**Picking one of the crystals that contain iridium by its mean nearest-neighbour distance**

This section searches 10 crystals that contain iridium for one with a mean nearest-neighbour distance of 2.376 Å. A deviation of 0.030 Å is allowed. Each candidate is calculated separately with LDA in SIESTA. The table below shows the known mean atomic mass of each candidate.

| candidate | mean atomic mass (u) |
|---|---|
| InIrP (half-Heusler) | 112.67 |
| LiCoIrSi (F-43m) | 71.54 |
| NbVIr2O8 (Pmmm) | 54.69 |
| IrRuO4 (P-42_1m) | 59.55 |
| HfNiIrSi2 (Cccm) | 97.11 |
| NbIr (Pmma) | 142.56 |
| Al3Ir (P6_3/mmc) | 68.29 |
| AlCuIr2 (P4/mmm) | 118.74 |
| Al3NiIrRu (P4mm) | 72.15 |
| TiIrSi2 (Pmc2_1) | 74.06 |

The choice of candidate follows earlier results. For crystals that contain iridium, the mean atomic mass and the mean nearest-neighbour distance mostly rise together. I started with InIrP. The calculation gives 2.608 Å. This is too high. The next choice is HfNiIrSi2, which has a lower mean atomic mass of 97.11 u. Its result is 2.376 Å. The result lies within the tolerance. This crystal is the answer, found after two runs.